### The maximum atomic spin moment of films with (100) faces that contain nickel: looking for a target value

Which of 9 films with (100) faces that contain nickel has a maximum atomic spin moment of 2.833 μB, within 0.090 μB? To find out, the maximum atomic spin moment was calculated for one candidate after another with PBE in VASP. The density of states near the Fermi level of each candidate is already known from earlier calculations and is listed in the table below.

| candidate | crystal structure | film | DOS within 0.2 eV of the Fermi level (states/eV per atom) |
|---|---|---|---|
| Ni3Pd(100) | Pmmn | 6.3 Å | 2.07 |
| CoNiPd(100) | I4mm | 5.3 Å | 1.31 |
| AlCoNi3Pt(100) | – | 13 Å, Al at the surface | 1.15 |
| Fe2CoNi3(100) | C2 | 4.1 Å | 1.11 |
| Ni2Rh3(100) | C2/m | 7.5 Å | 1.83 |
| Fe5Ni(100) | Cmmm | 6.0 Å | 1.06 |
| Ni2CuPt(100) | – | 9 Å, Cu at the surface | 1.32 |
| FeNiPt(100) | Imm2 | 5.4 Å | 1.17 |
| Fe3Co2Ni(100) | Cmmm | 7.8 Å | 0.95 |

For films with (100) faces that contain nickel, earlier results suggest that a higher density of states near the Fermi level usually goes with a smaller maximum atomic spin moment. This trend helped to decide which candidate to try next.

First, CoNiPd(100) was calculated, and the result is 1.995 μB. The result falls short of the target, so Fe3Co2Ni(100) was chosen for its lower density of states near the Fermi level (0.95 states/eV per atom). It gives 2.962 μB. The last two results give a linear estimate of about 1.00 states/eV per atom for the density of states near the Fermi level. Among those left, Fe5Ni(100) comes nearest at 1.06 states/eV per atom, and its result is 2.798 μB. Since this is within the tolerance, the search ended here with the crystal that was being looked for, having needed three runs.